### A crystal with a chosen effective electron mass among crystals that contain germanium

We search 12 crystals that contain germanium for an effective electron mass of 0.350 mₑ, within 0.020 mₑ, calculating one candidate at a time with mBJ in VASP 6.6.1. All structures were taken after a relaxation with PBEsol. Known from earlier work, the minimum direct gap of each candidate is shown below.

| candidate | structure | minimum direct gap (eV) |
|---|---|---|
| SiGeO4 | I-4m2 | 5.729 |
| Mg2SiGeN4 | Pc | 4.954 |
| Ge5SnN8 | R-3m | 2.491 |
| Si3GeO8 | C2 | 7.143 |
| Si2Ge3SnN8 | C2 | 3.251 |
| ZrGe2SnO6 | Fm-3m | 2.576 |
| ZnSi2GeO6 | R3 | 5.399 |
| Ge3SnO8 | C2/m | 3.125 |
| Si2Ge3PbN8 | C2 | 2.443 |
| Ge4SnTe2Se3 | R3m | 0.432 |
| SiGeSn2O8 | C2 | 4.809 |
| HfGe3O8 | C2/m | 3.810 |

Within crystals that contain germanium, earlier results link a larger minimum direct gap to a larger effective electron mass in most cases. This points the search to the next candidate.

The calculation for SiGeO4, the first candidate, gives 0.441 mₑ. The result is above the target. We turn to Mg2SiGeN4, whose minimum direct gap is smaller at 4.954 eV, and obtain 0.355 mₑ. That settles the search: this crystal is the one wanted.